Problem: determine the biaxial strain in the (0001) plane that gives Na2LiSbO4 (P-6m2) a volume per atom of 13.492 Å³ ± 0.020 Å³. Method: PBE, as run in Quantum ESPRESSO. The setting can take only the values -1, -0.5, 0, +0.5 and +1 %, and each run uses one of these.

A first calculation at +0.5 % gives 13.665 Å³. Result so far: too high. Physical basis for the next step: stretching a crystal usually gives it more volume. Next setting: 0 %, giving 13.586 Å³. From a linear estimate based on the last two runs, the target should be reached at roughly -0.59 %. The nearest available setting is -0.5 %, so the next run is made there. It gives 13.503 Å³. Since this value is within the tolerance, no further run is needed. In total, the search took three runs.